Here the search runs over 10 crystals that contain ruthenium: the aim is a density of states near the Fermi level of 0.31 states/eV per atom, within 0.03 states/eV per atom, and each candidate is calculated on its own with LAK in VASP. Each structure had first been relaxed with PBE, a separate method from that used for the calculations themselves. The mean atomic mass of each candidate is already known, and is listed below.

| candidate | structure | mean atomic mass (u) |
|---|---|---|
| Co7Ru | Cmm2 | 64.2 |
| Co2PdRuGe2 | P-6m2 | 78.4 |
| NiRu2Si6 | P-3m1 | 47.7 |
| Sr2RuO4 | I4/mmm | 48.6 |
| NbRuO4 | Cmmm | 43.0 |
| FeNi4Ru3 | R-3m | 74.2 |
| HfRuSn2O6 | C2/m | 61.3 |
| CoRuSi4 | R-3m | 45.4 |
| NaLaRu2O6 | I-42m | 46.0 |
| CoAgRu2 | Pmmm | 92.2 |

Among crystals that contain ruthenium, a higher mean atomic mass has usually gone hand in hand with a higher density of states near the Fermi level. That pattern steers the search. The search opens with CoAgRu2, and the result is 0.59 states/eV per atom. That is too high, so the next candidate should have a lower mean atomic mass: FeNi4Ru3, with 74.2 u. It gives 0.86 states/eV per atom. The result for FeNi4Ru3 is further from the target than before, against the rule of thumb, which means the mean atomic mass does not tell the whole story. The search goes on regardless. To bring the value down, the next choice has a lower mean atomic mass: CoRuSi4, at 45.4 u, giving 0.30 states/eV per atom. This is the crystal being sought, so the search ends here.